The goal is an electronic permittivity of 5.406, within 0.200. There are 11 crystals of three elements to choose from, and each is calculated with PBE in VASP only when needed. The crystal structures were relaxed beforehand with PBEsol, a different method from the one used for these values.

Before starting, look at the band gap of the candidates, which earlier calculations provide:

```
candidate        band gap (eV)
BaSrF4 (P4/nmm)          6.818
Sc2GaN3 (P-3m1)          0.775
Sc2AlN3 (P-3m1)          0.361
Si2CN4 (P2_1/m)          2.063
GaAlN2 (P4/mmm)          1.130
Cs2PdC2 (P-3m1)          1.649
TaCu3S4 (P-43m)          1.930
Sc2InN3 (P-3m1)          1.020
Ca2NCl (R-3m)            2.319
LiAg2Br3 (Cmmm)          0.890
B3P2N (Cmc2_1)           1.690
```

Earlier results for crystals of three elements show that those with a larger band gap mostly have a lower electronic permittivity, and this guides the choice.

As a first candidate, Sc2InN3 gives 9.386.

With the value above the target, Ca2NCl is chosen for its larger band gap of 2.319 eV. It yields 4.667.

From a linear estimate based on the last two results, the target lies near a band gap of 2.116 eV. We take Si2CN4 (2.063 eV) and get 4.753.

Since the result is too low, we pick a crystal with a smaller band gap, namely Cs2PdC2 (1.649 eV), and get 5.332.

This crystal matches the target of 5.406 within the tolerance, so it is the one we were looking for.